This search covers 16 crystals that contain mercury. The target is an elastic constant C12 of 77 GPa, within 2 GPa. We run PET-MAD-S 1.6 in UPET 0.3.1 for one candidate at a time. Earlier calculations provide one more number per candidate, the formation energy. See the table.

| candidate | structure | formation energy (eV/atom) |
|---|---|---|
| Cs2CdHgCl6 | Fm-3m | -1.617 |
| HgPtAs2 | R3m | 0.098 |
| Be2Cd2HgSe5 | P3m1 | -0.612 |
| CaHgBr3 | R3c | -1.508 |
| Hg4TeS3 | P3m1 | -0.193 |
| Li2HgPbTe4 | I-42m | -0.534 |
| Mg3Hg2SeS4 | R3m | -1.070 |
| ZrHg3 | Cu3Au type | -0.109 |
| Cd2Hg5S7 | R3m | -0.397 |
| MgHg4Se5 | I-4m2 | -0.495 |
| Cd5HgTe3S3 | P3m1 | -0.558 |
| Zn2HgSn3P6 | P-4m2 | -0.185 |
| TlHgCl3 | cubic perovskite | -0.914 |
| Li2HgSn | F-43m | -0.346 |
| AlGaHgSe4 | I-4 | -0.722 |
| Zn2HgTe2S | P3m1 | -0.457 |

We use a trend from earlier results. In crystals that contain mercury, a higher formation energy usually comes with a higher elastic constant C12. For Mg3Hg2SeS4, the first candidate, the elastic constant C12 is 45 GPa. Too low. We move to a higher formation energy and choose Li2HgSn, whose formation energy is -0.346 eV/atom. The result is 41 GPa. The result for Li2HgSn moved away from the target. This goes against the rule of thumb. So the formation energy is not all that counts. We continue the search. Since the result falls short of the target, HgPtAs2 is chosen next for its higher formation energy of 0.098 eV/atom. Its value is 96 GPa. A straight line through the last two results reaches the target at a formation energy of about -0.055 eV/atom. The nearest remaining candidate is ZrHg3, with -0.109 eV/atom. We get 77 GPa. This value is close enough to 77 GPa. We have found our crystal.